For Si3Ge2PbC2 (Cmm2), the strain along [001] under uniaxial stress giving a volume per atom of 16.941 Å³ (within 0.010 Å³) is determined by a series of PET-MAD-S 1.6 runs in UPET. No settings other than -3, -2, -1 and 0 % were considered in the runs.

Starting at 0 %, a value of 17.012 Å³ is obtained.

So far the value is too high. −1 % is tried next, since stretching a crystal usually gives it more volume. It gives 16.937 Å³. This result lies within the tolerance, so no further runs are made.